At which biaxial strain in the (0001) plane does the volume per atom of MgPb2SeS2 (P-3m1) come to 24.982 Å³, within 0.050 Å³? This is determined here by calculations with SevenNet-l3i5, carried out in SevenNet 0.13.0. Only the settings 0, +1, +2 and +3 % were available for the runs.

A first calculation at 0 % returns 24.851 Å³. At this point the result is too low. It is known that stretching a crystal usually gives it more volume. This points the search toward +2 %, where the value is 25.375 Å³. Since the results at 0 % and +2 % bracket the target, +1 % is tried next and yields 25.118 Å³. Both neighbouring settings, 0 % and +1 %, miss the tolerance, although the target of 24.982 Å³ lies between their results. The search therefore reports 0 % as the closest, with 24.851 Å³. Interpolating linearly between the two results gives an estimate of about +0.5 %.